Matching a prescribed estimated Vickers hardness within crystals of three elements

Among 10 crystals of three elements, one with an estimated Vickers hardness of 4.50 GPa within 0.30 GPa is sought. Candidates are calculated one after another using SevenNet-l3i5 in SevenNet 0.13.0. Earlier calculations give the volume per atom of each candidate, as listed in the following table.

```
candidate,volume per atom (Å³)
Ga3In2P5 (C2),22.9
Ga6As5P (P3m1),23.2
AlIn4N5 (R3m),15.0
AlB5P6 (Cm),12.7
In2AsP (P-4m2),28.0
In7As3P4 (R3m),27.8
Si5Ge6Sn (Cm),23.0
GaAlP2 (P-4m2),20.8
AlIn3N4 (Pm),14.6
Si4GeC3 (P-43m),12.9
```

Earlier calculations on crystals of three elements indicate that volume per atom and estimated Vickers hardness mostly move in opposite directions: a larger volume per atom usually accompanies a lower estimated Vickers hardness. The candidates are chosen accordingly.

Calculated first, Ga3In2P5 has an estimated Vickers hardness of 5.68 GPa. A result above the target calls for a crystal with a larger volume per atom. The next candidate, Ga6As5P (23.2 Å³), gives 4.68 GPa. The target of 4.50 GPa is reached by Ga6As5P, with 4.68 GPa, after two runs.